Screening crystals with the chalcopyrite structure for a target band gap

To find which of 8 crystals with the chalcopyrite structure has a band gap of 1.14 eV within 0.05 eV, I calculated the band gap for one candidate at a time with PBE in the unnamed code. Previous calculations have already provided the shortest interatomic distance of all candidates, as shown here:

```
candidate  shortest distance (Å)
CdGeAs2                     2.48
AgInTe2                     2.81
CdSiP2                      2.27
ZnSiP2                      2.27
GaCuSe2                     2.43
ZnSnP2                      2.40
CuInS2                      2.33
ZnGeP2                      2.36
```

Looking at earlier results for crystals with the chalcopyrite structure, the ones with a larger shortest interatomic distance mostly show a smaller band gap, so the shortest interatomic distance serves as a guide in the choice.

First up is ZnSiP2, with a band gap of 1.36 eV. We are above the target, so I chose ZnGeP2, which has a larger shortest interatomic distance (2.36 Å). The calculation gives 1.14 eV. So this crystal is the one, found after two runs.